# A target mean nearest-neighbour distance among crystals that contain niobium

For 15 crystals that contain niobium, the question is which one has a mean nearest-neighbour distance of 2.245 Å, give or take 0.030 Å. The mean nearest-neighbour distance of each candidate is calculated in turn with MACE-MPA-0 in MACE 0.3.16.

Already available for all candidates is the mean atomic mass, given in this table.

| candidate | mean atomic mass (u) |
|---|---|
| NbMo3 (R-3m) | 95.19 |
| Nb3Al4Co3Cu2 (C222) | 57.54 |
| Ta7NbC2N2 (Pm) | 117.63 |
| Ta2NbSiC2 (P-3m1) | 84.49 |
| NbAl6W (C2/m) | 54.83 |
| NbSiO4 (I4_1md) | 30.83 |
| ZrNbN2 (Imma) | 53.04 |
| SrNbSeO2 (P4/mmm) | 58.30 |
| NbMo7 (C2/m) | 95.57 |
| NbAl5AgW2 (Fmm2) | 78.15 |
| HfNbRu2O8 (C2/m) | 50.13 |
| NbV (P4/mmm) | 71.92 |
| LaNbO4 (C2/c) | 49.30 |
| Ta3NbAl4O16 (Immm) | 41.65 |
| Nb3Co3Ni5 (Cm) | 68.09 |

Within crystals that contain niobium, earlier results point to a larger mean nearest-neighbour distance for those with a higher mean atomic mass, in most cases. This serves as a guide in the search.

1. For Nb3Al4Co3Cu2, the first candidate, the result is 2.566 Å.
2. The result exceeds the target. Moving to a lower mean atomic mass, the next candidate is Ta3NbAl4O16 (41.65 u), which gives 1.957 Å.
3. A linear estimate from the last two results gives a mean atomic mass of about 49.16 u. With 49.30 u, LaNbO4 is the closest of the remaining crystals, and it yields 1.996 Å.
4. Too low. The search turns to NbAl6W, whose mean atomic mass of 54.83 u is higher, and finds 2.635 Å.
5. The last two results, joined by a straight line, point to a mean atomic mass near 51.45 u. Next is HfNbRu2O8, whose mean atomic mass of 50.13 u is the closest remaining. The result is 2.025 Å.
6. With the result too low, ZrNbN2 follows, having a higher mean atomic mass of 53.04 u. It gives 2.260 Å.

With this result, the search has found its crystal.